At which biaxial strain in the (0001) plane does the strain normal to the plane of PbI2 (CdI2 type) come to 1.550 %, within 0.300 %? This was determined from rev-vdW-DF2 calculations performed in VASP 6.6.1. Runs are available at -3, -1.5, +1.5 and +3 % and at no other settings.

The search started at +3 %, where the value obtained was -3.007 %.

It is known that a crystal that is stretched in a plane usually gets thinner across it. With the current value too low, the search moved to +1.5 %, where the result was -1.476 %.

The last two results, joined by a straight line, point to about -1.5 %. A calculation at the nearest available setting, -1.5 %, gave 1.552 %.

The target is satisfied at -1.5 %, where the value is 1.552 %. This required three runs.